Matching a set formation energy among crystals that contain tantalum

This search covers 13 crystals that contain tantalum. It seeks a formation energy of -2.668 eV/atom (tolerance 0.100 eV/atom) and calculates it with SevenNet-l3i5 in SevenNet 0.13.0 for one candidate at a time.

Known mean nearest-neighbour distance of the candidates, from earlier calculations, is listed below.

```
candidate     structure  mean nearest-neighbour distance (Å)
Hf2Ta2NbC5         R-3m                                 2.26
TaNb3Co8            R3m                                 2.50
TiTa2W          Heusler                                 2.82
BaSrTa2O6         Fm-3m                                 2.22
K2TaSbO6         P4/mmm                                 2.17
TaAl3            I4/mmm                                 2.73
TaNb3O10             Cm                                 1.95
Ba2TaGaO6         Fm-3m                                 2.20
TaReAs3              Cm                                 2.54
TaFe2          P6_3/mmc                                 2.49
LuTa2AlO8            P2                                 1.95
TaMnAlIr          F-43m                                 2.66
HfTiTa4Nb2C8        P-1                                 2.22
```

Among crystals that contain tantalum, a larger mean nearest-neighbour distance has mostly gone with a higher formation energy in earlier results, and the choice follows this.

1. The search starts with TaFe2, which gives -0.255 eV/atom.
2. Too high, so next is TaNb3O10, with its smaller mean nearest-neighbour distance (1.95 Å). It comes out at -2.594 eV/atom.

This is the crystal that was sought, and the search ends.